I looked for one of 13 crystals that contain titanium with a density of 7.098 g/cm³ within 0.100 g/cm³, calculating the candidates one by one with PBE+D3(BJ) in the unnamed plane-wave code.

We already have the mean atomic mass for all of them, as listed here.

```
candidate    structure  mean atomic mass (u)
Ti3W2MoSe12      P-62m                    86
TiNbSnTe6           Cm                   114
MgTiP2S6            C2                    33
TiSnSe2S2           Pm                    65
TiPtSe2S2           Pm                    78
Ti2VSe2S4         P3m1                    48
Hf4TiSe8S2        P3m1                    97
Ti4TeSeS6           Pm                    49
Ti2Se3S           P3m1                    61
TiAsCl            P3m1                    53
TiVSnS6             Cm                    46
Ti2V2SeS7         P3m1                    42
TiTeS            P-6m2                    69
```

For crystals that contain titanium, previous results suggest that where the mean atomic mass is higher, the density is mostly higher too. I let that guide the search.

The first candidate was TiSnSe2S2, with a density of 4.815 g/cm³. Too low, so I moved to a crystal with a higher mean atomic mass, namely Hf4TiSe8S2 (97 u), which gave 7.011 g/cm³. This crystal fits the target, so no further candidates needed checking.